Using r2SCAN in the unnamed plane-wave code, we calculate the minimum direct gap of 10 films with (101) faces that contain oxygen one by one until one comes within 0.100 eV of 6.451 eV. For each candidate, the mean nearest-neighbour distance is already known from earlier calculations:

```
candidate      crystal structure    film  mean nearest-neighbour distance (Å)
HfGeO4(101)               I4_1/a   8.8 Å                                1.812
ScVO4(101)                I4_1/a   4.4 Å                                1.754
Ba3Lu2O6(101)             I4/mmm  12.6 Å                                2.250
LaNbO4(101)               I4_1/a  14.6 Å                                1.954
CaWO4(101)                I4_1/a   4.7 Å                                1.852
MgTaNbO6(101)            P-42_1m   8.4 Å                                1.896
LaZnPO(101)               P4/nmm  10.9 Å                                2.350
CaMoO4(101)               I4_1/a   4.7 Å                                1.845
GeO2(101)                 rutile  12.1 Å                                1.819
SiO2(101)               P4_12_12   4.1 Å                                1.625
```

For films with (101) faces that contain oxygen, earlier results suggest that the mean nearest-neighbour distance and the minimum direct gap tend to move in opposite directions: a larger mean nearest-neighbour distance mostly means a smaller minimum direct gap. That guides which candidate to try.

1. Our first calculation is for CaMoO4(101). The result is 4.828 eV.
2. Too low, so the next candidate should have a smaller mean nearest-neighbour distance. We take ScVO4(101) (1.754 Å) and get 3.760 eV.
3. For ScVO4(101), the value went the wrong way despite the rule of thumb. Clearly the mean nearest-neighbour distance does not tell the whole story, but we keep going. Since that falls short, we go for a smaller mean nearest-neighbour distance. SiO2(101), with a mean nearest-neighbour distance of 1.625 Å, gives 6.406 eV.

This is close enough to the target of 6.451 eV, so the search ends with this crystal after three runs.